Using SevenNet-l3i5 in SevenNet 0.13.0, we calculated the Debye temperature for one candidate at a time in order to find which of 13 crystals of two elements reaches 259 K within 10 K.

The volume per atom of each candidate, as obtained in earlier calculations, appears in the table below.

```
candidate   structure  volume per atom (Å³)
Li2S         P6_3/mmc                  14.3
SnS2            Fd-3m                  24.4
IrRu11           Pmm2                  14.0
AlPd7          I4/mmm                  15.2
MnCo3          P4/mmm                  10.2
CuRh          WC type                  13.3
AuPd3      Cu3Au type                  16.1
Ni4Ir5         I4/mmm                  13.1
ZrO2           Pca2_1                  11.8
BaCa5            C2/m                  45.3
SiSn         wurtzite                  28.2
ZrO2         I4_1/amd                  14.9
FeRu             C2/m                  12.3
```

In previous work on crystals of two elements, crystals with a larger volume per atom were found for the most part to have a lower Debye temperature. This observation informed the order in which candidates were examined.

1. For the first candidate, IrRu11, the calculation gave 365 K.
2. With the result above the target, the search moved to SnS2, whose volume per atom is larger at 24.4 Å³, and obtained 252 K.

As the value lies within the tolerance, this is the crystal sought, found after two runs.